## Biaxial strain in the (0001) plane required for a target band gap of CaH2O2 (P-3m1)

Calculations with G0W0@LDA in ABINIT determine the biaxial strain in the (0001) plane at which the band gap of CaH2O2 (P-3m1) comes to 7.04 eV, within 0.01 eV. Before these calculations, each structure was relaxed with PBE+D3(BJ). The accessible settings are limited to -1.5, -0.75, 0, +0.75 and +1.5 %.

The search begins at -1.5 %, giving 7.08 eV. The first run used an extreme setting and gave a value that is too high, which leaves settings on one side only. The next is 0 %, giving 6.96 eV. A linear estimate from the last two runs puts the target near -1.00 %. The closest setting available is -0.75 %, which gives 7.02 eV. No setting meets the tolerance. The target 7.04 eV lies between the results for -1.5 % and -0.75 %, but neither is close enough. The nearest is -0.75 %, with 7.02 eV. Linear interpolation reaches the target at about -1.00 %.